### Finding the biaxial strain in the (11-20) plane that gives GaSe (P-6m2) a wanted mean nearest-neighbour distance

The task is to find the biaxial strain in the (11-20) plane at which the mean nearest-neighbour distance of GaSe (P-6m2) reaches 2.428 Å, within 0.001 Å. We answer it with r2SCAN+D3(BJ) calculations in VASP 6.6.1. Calculations are available only at -2, -1, 0, +1 and +2 %, so the answer has to be chosen from among these settings.

We begin at 0 % and obtain 2.442 Å.
The result up to now is too high. It is known that stretching a crystal usually moves its atoms apart, so the setting should be changed in that sense, and we therefore try -2 %, obtaining 2.429 Å.
This meets the target of 2.428 Å within the tolerance, which ends the search.